Here the task is to tune the share of K replaced by Na until the lattice parameter a of K5CuSb2 (R-3m) is 5.3087 Å, within 0.0100 Å. The runs are done with PBEsol in VASP 6.6.1. The settings you can choose from are 0, 20, 60, 80 and 100 %, and nothing in between can be run.

Our first run is at 100 %. The result is 5.2748 Å. With 60 %, the next run gives 5.4653 Å. This is the only direction left, because the first run used the last setting at one end of the range and its value was too low. With the target bracketed by 60 % and 100 %, the next setting is 80 %. It gives 5.3393 Å. The search ends without a match. The target of 5.3087 Å lies between the results for 80 % and 100 %, which are neighbours among the available settings, and both miss the tolerance. Of the two, 80 % comes closest with 5.3393 Å. Drawing a straight line between them puts the target at about 89 %.